### Ce2HfO6 (P-3m1): finding the strain along [0001] under uniaxial stress that gives a chosen effective hole mass

The question here is at which strain along [0001] under uniaxial stress the effective hole mass of Ce2HfO6 (P-3m1) reaches 1.71 mₑ, within 0.01 mₑ. We answer it with LDA calculations in VASP. The available settings for this search are -3, -2, -1 and 0 %, so the answer has to be taken from these alone.

We begin at 0 %, which yields 1.73 mₑ. With the first run at the extreme setting and its value too high, there is no room to move outward. The search proceeds with −2 % and obtains 1.64 mₑ. The target is enclosed by the runs at −2 % and 0 %. A run at −1 %, between these two, yields 1.68 mₑ. No setting among those available is within the tolerance. The results for the neighbouring settings −1 % and 0 % enclose the target of 1.71 mₑ, and the nearer one is 0 % with 1.73 mₑ. If the result varies linearly between them, the target corresponds to about −0.4 %.